Among 9 crystals of space group R3 that contain oxygen, one with an effective electron mass of 0.27 mₑ, within 0.01 mₑ, was sought. Candidates were calculated one after another with PBE in SIESTA.

Each candidate's minimum direct gap, as obtained in earlier calculations, is given in the following table.

<table>
<tr><th>candidate</th><th>minimum direct gap (eV)</th></tr>
<tr><td>ScGa3O6</td><td>2.998</td></tr>
<tr><td>MgZnSn2O6</td><td>1.942</td></tr>
<tr><td>Li2NbPO6</td><td>3.210</td></tr>
<tr><td>Y3AlO6</td><td>4.617</td></tr>
<tr><td>HfZn2SiO6</td><td>3.409</td></tr>
<tr><td>ScGaIn2O6</td><td>2.347</td></tr>
<tr><td>LaYAlGaO6</td><td>4.507</td></tr>
<tr><td>ScAl2GaO6</td><td>4.269</td></tr>
<tr><td>HfZn2PbO6</td><td>1.496</td></tr>
</table>

Among crystals of space group R3 that contain oxygen, a larger minimum direct gap had mostly gone with a larger effective electron mass in earlier results. The search used this as a guide, within crystals of space group R3 that contain oxygen only.

1. First, ScAl2GaO6 was calculated. Its effective electron mass came out as 0.46 mₑ.
2. Since the value exceeded the target, HfZn2SiO6 was chosen for its smaller minimum direct gap of 3.409 eV. Its result was 0.33 mₑ.
3. A linear estimate from the last two results placed the target near a minimum direct gap of 3.012 eV. The closest candidate left was ScGa3O6, at 2.998 eV, which gave 0.30 mₑ.
4. Linear estimate of the minimum direct gap at the target: about 2.587 eV. Nearest remaining candidate: ScGaIn2O6 (2.347 eV). Result: 0.27 mₑ.

This was the crystal sought, and the search for 0.27 mₑ ended after four runs.